**The density across crystals of three elements: a search for a set value**

Among 10 crystals of three elements, one with a density of 10.1 g/cm³ to within 0.4 g/cm³ is sought. Candidates are calculated one after another, using PET-OMat-S in UPET 0.3.1.

The following table lists the mean atomic mass, already known, for each candidate.

| candidate | mean atomic mass (u) |
|---|---|
| Fe3Bi3S8 (R-3m) | 75.1 |
| AlInP2 (P-6m2) | 50.9 |
| CaCu4As2 (R-3m) | 63.4 |
| V2Ga3As3 (R32) | 67.0 |
| ZrTi3Re8 (P3m1) | 143.7 |
| HfFeO3 (R-3) | 56.5 |
| Mg4Se3S (P3m1) | 45.8 |
| CuAg2Rh (Cmmm) | 95.5 |
| NiPtW (Imm2) | 145.9 |
| Al3GaCo4 (Im-3m) | 48.3 |

The selection relies on a trend seen in earlier results for crystals of three elements: a higher mean atomic mass mostly accompanies a higher density.

Al3GaCo4 is calculated first. Its density is 6.9 g/cm³. This is below the target, so a crystal with a higher mean atomic mass is taken next: Fe3Bi3S8, with a mean atomic mass of 75.1 u. It gives 5.4 g/cm³. The value for Fe3Bi3S8 runs counter to the rule of thumb and moves away from the target. Factors other than the mean atomic mass evidently contribute, and further candidates are examined. Since the value falls short of the target, the search moves to a higher mean atomic mass and takes CuAg2Rh (95.5 u). Its result is 10.3 g/cm³. The calculation for CuAg2Rh yields 10.3 g/cm³ and thereby meets the target, after three runs.